**Search for a target formation energy among crystals of space group Cmcm**

Among 14 crystals of space group Cmcm, a crystal is sought whose formation energy equals -1.709 eV/atom, within 0.100 eV/atom. Each candidate is calculated in turn with PBEsol in VASP 6.6.1. Earlier calculations give the mean nearest-neighbour distance of each candidate, as listed below.

| candidate | mean nearest-neighbour distance (Å) |
|---|---|
| AlSb | 2.8016 |
| VGaO4 | 1.7516 |
| SrScCuS3 | 2.4402 |
| NbSi | 2.4944 |
| MgCrO4 | 1.7126 |
| BiCN2F | 1.6832 |
| Sn2Pb3O7 | 2.1701 |
| TiSiO4 | 1.6723 |
| CsCuSe2 | 2.6340 |
| Pt2W | 2.7248 |
| LiAgS | 2.3866 |
| Mg3SeS2 | 2.5966 |
| BaLuIO2 | 2.5112 |
| K2AuAs | 2.9190 |

Guided by earlier results for crystals of space group Cmcm, in which a larger mean nearest-neighbour distance mostly came with a higher formation energy, the search picks its candidates accordingly.

The first candidate is Mg3SeS2, with a calculated formation energy of -1.385 eV/atom. Too high a result leads to SrScCuS3, a candidate with a smaller mean nearest-neighbour distance (2.4402 Å). The calculation gives -1.686 eV/atom. Since its value falls within the tolerance, this crystal is the one sought.